The goal is a density of 6.33 g/cm³ for Ti2SiTe6 (C2/m), within 0.02 g/cm³. We look for the biaxial strain in the (001) plane that gives it. The runs use PBE+D3(BJ) in VASP. There are runs at -2, -1, 0, +1 and +2 %. Those are the only settings we can use.

The first run is at 0 %. It gives 6.41 g/cm³. Right now we are too high. From physics, stretching a crystal usually lowers its density. So the next run should use +1 %. That run gives 6.33 g/cm³. So +1 % is our answer. Its value of 6.33 g/cm³ lies within the tolerance. That took two runs.